### Mean nearest-neighbour distance of Hf4NbN5 (I4/mmm) as a function of biaxial strain in the (001) plane

Exercise: at which biaxial strain in the (001) plane does the mean nearest-neighbour distance of Hf4NbN5 (I4/mmm) reach 2.1948 Å, within 0.0020 Å? We answer this with PET-OMat-S calculations in UPET 0.3.1. Consider only 0, +1.5, +3 and +4.5 %, since runs at any other setting are not possible here.

The run at 0 % returns 2.2347 Å. At the outermost setting the value is too high. The remaining candidates all lie on one side, and the next is +3 %. This run gives 2.2082 Å.

The line through the two most recent results meets the target at roughly +4.5 %. Rounded to an available setting, this is +4.5 %, giving 2.1937 Å. This lies within the tolerance, and the search ends.